The task for In2TeS (Fmmm) is to find the biaxial strain in the (001) plane that brings its volume per atom to 30.227 Å³, within 0.060 Å³, using PET-MAD-S 1.6 calculations in UPET. Runs can be done at -1.6, -0.8, 0, +0.8 and +1.6 % only.

A first run is made at 0 % and gives 29.956 Å³.

Because stretching a crystal usually gives it more volume, a value that is too low means stepping toward +0.8 %. Result: 30.235 Å³. Close enough to 30.227 Å³. Done after two runs.